At which strain along [100] under uniaxial stress does the volume per atom of CuPdSn8 (C222) reach 24.763 Å³, within 0.020 Å³? Calculations with PBE in VASP 6.6.1 answer this. Runs are possible at -2.4, -1.2, 0, +1.2 and +2.4 %, and not at any setting in between.

A first run is made at -2.4 %. It gives 24.699 Å³. It is known that stretching a crystal usually gives it more volume. As the value obtained so far is too low, the search moves to 0 %, and the result there is 24.804 Å³. A linear estimate from the last two results places the target near -0.9 %, so the next run is at -1.2 %, the closest setting. It gives 24.714 Å³. No setting reaches the target of 24.763 Å³. The neighbouring settings -1.2 % and 0 % give results on either side of it, but neither lies within the tolerance. The closer of the two is 0 %, with 24.804 Å³. A straight line between the two results crosses the target at about -0.5 %.

The table below lists every run described above, in the order in which it was made.

| strain (%) | volume per atom (Å³) |
|---|---|
| -2.4 | 24.699 |
| 0 | 24.804 |
| -1.2 | 24.714 |